For Ag8SnSe6 (Pmn2_1), the biaxial strain in the (001) plane is varied until the density comes to 6.72 g/cm³, within 0.01 g/cm³. The calculations use PBE in CP2K. Calculations are limited to -1.5, 0, +1.5 and +3 %.

The first run, at 0 %, gives 6.67 g/cm³.

Stretching a crystal usually lowers its density. With the value too low, −1.5 % is the next setting, and it yields 6.72 g/cm³.

This is within the tolerance, and the search ends after two runs.